**Locating a chosen formation energy among crystals that contain aluminium**

The goal is a crystal with a formation energy of -1.2156 eV/atom, within 0.0500 eV/atom. The candidates are 12 crystals that contain aluminium. We compute them one after another with r2SCAN in VASP.

Earlier calculations give the mean nearest-neighbour distance of each candidate, as listed below.

<table>
<tr><th>candidate</th><th>mean nearest-neighbour distance (Å)</th></tr>
<tr><td>Al2GaIn5Te8 (C2)</td><td>2.773</td></tr>
<tr><td>TiAl3Ru4 (Im-3m)</td><td>2.602</td></tr>
<tr><td>ScAl2GaN4 (P4/mmm)</td><td>2.039</td></tr>
<tr><td>Sc4AlIn3N8 (Pm)</td><td>2.217</td></tr>
<tr><td>Al2Sn (antifluorite)</td><td>2.875</td></tr>
<tr><td>Al4Ga3As6N (R3m)</td><td>2.340</td></tr>
<tr><td>YSc4AlN6 (Cm)</td><td>2.207</td></tr>
<tr><td>Ti2Al3C4 (P6_3/mmc)</td><td>2.040</td></tr>
<tr><td>TaAlS4 (I4_1md)</td><td>2.363</td></tr>
<tr><td>Al3Co4 (I4/mmm)</td><td>2.460</td></tr>
<tr><td>MgZrAlIr (F-43m)</td><td>2.780</td></tr>
<tr><td>LiAlPb2O6 (P-31m)</td><td>2.012</td></tr>
</table>

Earlier results for crystals that contain aluminium show that a larger mean nearest-neighbour distance mostly goes with a higher formation energy. This trend guides the choice of candidates. The first candidate is LiAlPb2O6. Its formation energy comes out as -1.5670 eV/atom. Since the value is below the target, we try Sc4AlIn3N8, with a larger mean nearest-neighbour distance of 2.217 Å. This gives -1.1990 eV/atom. It matches -1.2156 eV/atom within the tolerance. The search ends after two runs.